Calculations with PBEsol in the unnamed code were run one candidate at a time to find which of 13 crystals that contain tantalum had a c-axis phonon-limited resistivity at 300 K of 25.47 μΩ cm, within 1.00 μΩ cm.

Before the search began, we collected the Drude plasma energy of each candidate from earlier calculations, as shown in the table.

| candidate | Drude plasma energy (eV) |
|---|---|
| TaSiP (P4/nmm) | 2.672 |
| TaAl5 (R32) | 3.839 |
| MgTaPt2 (P4/mmm) | 5.770 |
| TaMo2 (I4/mmm) | 7.180 |
| Zr2TaC3 (P-3m1) | 5.099 |
| TiTaMo2 (P4mm) | 6.586 |
| TiTaGe2 (R-3m) | 4.208 |
| Ta2W (I4/mmm) | 7.299 |
| Ta3Mo2 (R-3m) | 6.069 |
| Ta2W (P-3m1) | 7.241 |
| TaP (NiAs type) | 3.383 |
| TaVN (P3m1) | 5.105 |
| Ta2W3 (R-3m) | 6.197 |

Earlier results for crystals that contain tantalum showed that those with a higher Drude plasma energy mostly had a lower c-axis phonon-limited resistivity at 300 K, and this guided the choice of candidates. The search began with TaAl5. Its c-axis phonon-limited resistivity at 300 K was calculated as 11.33 μΩ cm. That was too low, so a crystal with a lower Drude plasma energy came next: TaSiP, whose Drude plasma energy was 2.672 eV. It gave 40.97 μΩ cm. A linear estimate from the last two results placed the target near a Drude plasma energy of 3.282 eV. The closest remaining candidate was TaP (3.383 eV), which gave 26.03 μΩ cm. With this result close enough to 25.47 μΩ cm, the search among the crystals was complete.